# Tuning the volume per atom of La2LuYO6 (P3m1) by biaxial strain in the (0001) plane

Which biaxial strain in the (0001) plane gives La2LuYO6 (P3m1) a volume per atom of 14.906 Å³ within 0.020 Å³? Calculations with PBE in CP2K answer this. Only -2.25, -1.5, -0.75 and 0 % can be used as settings for the runs.

We start at 0 % and obtain 15.154 Å³. The current value is too high. It is known that stretching a crystal usually gives it more volume. Accordingly, −0.75 % comes next and yields 15.052 Å³. A straight line through the last two results puts the target near −1.82 %. We run the nearest available setting, −1.5 %, and get 14.945 Å³. The direction is right, so the search continues further, to −2.25 %, and obtains 14.836 Å³. Neither −2.25 % nor −1.5 % gives a result within the tolerance, although the target of 14.906 Å³ lies between them and no setting exists in between. The best is −1.5 %, with 14.945 Å³. A straight line through both results meets the target at roughly −1.77 %.